### Finding a prescribed mean nearest-neighbour distance within crystals that contain indium

We look among 14 crystals that contain indium for one with a mean nearest-neighbour distance of 2.004 Å, within 0.040 Å. The candidates are calculated one after the other with SevenNet-l3i5, using SevenNet.

The candidates, with their known mean atomic mass, are listed in the following table.

```
candidate    structure  mean atomic mass (u)
AlInP2          P4/mmm                 50.94
TiInP2          P4/mmm                 56.16
AlGa2InO6        P-3m1                 37.72
In2Pt10SeC        Pmmm                162.24
LaIn3B4O12         R32                 35.93
InAu2PdSn4        P2/m                136.25
AlIn2Sb3         P-3m1                103.65
AgInTe2          P-4m2                119.47
Sc2GaInSe6          R3                 74.83
GaInAsN     I2_12_12_1                 68.37
ScInO3             R-3                 41.55
Ga3InN4          P-43m                 47.50
ZnIn2SiO6          R-3                 41.91
NaInSnO4        Pmc2_1                 45.79
```

Since earlier results for crystals that contain indium show the mean nearest-neighbour distance mostly to be larger when the mean atomic mass is higher, the candidates are chosen with this in mind. We start with GaInAsN. Its mean nearest-neighbour distance is 2.182 Å. The result is above the target. We therefore move to a lower mean atomic mass and take AlInP2 (50.94 u), which gives 2.652 Å. With AlInP2 the value moved in the wrong direction, which shows that mean atomic mass does not decide everything. The search continues. Since the value exceeds the target, the next candidate should have a lower mean atomic mass. This is AlGa2InO6, at 37.72 u, which yields 1.981 Å. This crystal meets the requirement, and the search is complete.